## Finding the biaxial strain in the (001) plane that sets the in-plane stress of GaCuSe2 (I-42d)

Here the biaxial strain in the (001) plane is varied until the in-plane stress of GaCuSe2 (I-42d) lies within 0.1 GPa of -0.7 GPa. Every run uses LDA and the program CP2K 2026.2. We are restricted to the settings -1.6, -0.8, +0.8 and +1.6 %, since runs are possible at these and at no others.

The first run, at +1.6 %, gives 1.4 GPa. Our value is too high at this stage. Since more stretching needs more tensile stress, the next setting to try is +0.8 %, and it gives 0.7 GPa. A straight line through the last two runs reaches the target at about -0.80 %. The nearest available setting is -0.8 %, which gives -0.7 GPa. This lies within the tolerance, so we are finished after three runs.